# Finding the share of Ga replaced by Al that gives Ga2AsP (P2_1/m) a chosen mean nearest-neighbour distance

Using r2SCAN+D4 in the unnamed plane-wave code, we look for the share of Ga replaced by Al at which Ga2AsP (P2_1/m) has a mean nearest-neighbour distance of 2.364 Å, give or take 0.001 Å. Only the settings 0, 25, 62.5, 75 and 100 % can be used for runs.

At 25 %, the first calculation gives 2.351 Å.

Since the result is too low and a single point says nothing about the direction, we add a run at 62.5 %, which gives 2.357 Å.

We moved in the right direction but are not there yet. Going further, to 75 %, gives 2.359 Å.

Still short of the target after a step in the right direction, we go on to 100 %. The result is 2.364 Å.

With 2.364 Å at 100 %, the target is met, after four runs.